Here it is shown how one of 16 crystals of two elements can be found with a density of states near the Fermi level within 0.020 states/eV per atom of 0.540 states/eV per atom. Each calculation is made with RPBE in ABINIT and covers a single candidate. The structures were not relaxed in these calculations. They had already been relaxed with PBEsol.

The following table lists the mean atomic mass of each candidate, which is already known.

| candidate | mean atomic mass (u) |
|---|---|
| Ge5Pb3 (P3m1) | 123.1 |
| SiSn (I-4m2) | 73.4 |
| InAg3 (Cu3Au type) | 109.6 |
| PbH4 (Cmcm) | 42.2 |
| TaNb (Cmmm) | 136.9 |
| SnH4 (Cmcm) | 24.5 |
| W2Mo3 (Fmmm) | 131.1 |
| TaC (zinc blende) | 96.5 |
| TaSi (I-4m2) | 104.5 |
| Si7C (P3m1) | 26.1 |
| Ge5Sn3 (P3m1) | 89.9 |
| MgBi (WC type) | 116.6 |
| MoN (NiAs type) | 55.0 |
| SiPb (I-4m2) | 117.6 |
| TaMo (Cmmm) | 138.4 |
| SiGe (I-4m2) | 50.4 |

For crystals of two elements, the mean atomic mass and the density of states near the Fermi level have mostly risen together in earlier results: a higher mean atomic mass went with a higher density of states near the Fermi level. The next candidate is chosen on this basis. To begin with, the density of states near the Fermi level of Ge5Sn3 is calculated. It is 0.135 states/eV per atom. The value is too low. The next candidate is therefore TaMo, whose mean atomic mass of 138.4 u is higher, and 0.674 states/eV per atom is found for it. From the last two results, a straight line suggests a mean atomic mass of about 126.3 u. The candidate closest to this is Ge5Pb3, with 123.1 u, and a value of 0.325 states/eV per atom is found. A linear estimate from the last two results gives a mean atomic mass of about 132.5 u for the target. Among those left, W2Mo3 is nearest with 131.1 u. It gives 0.539 states/eV per atom. Since the result is close enough to the target, 0.540 states/eV per atom, this crystal is taken as the answer.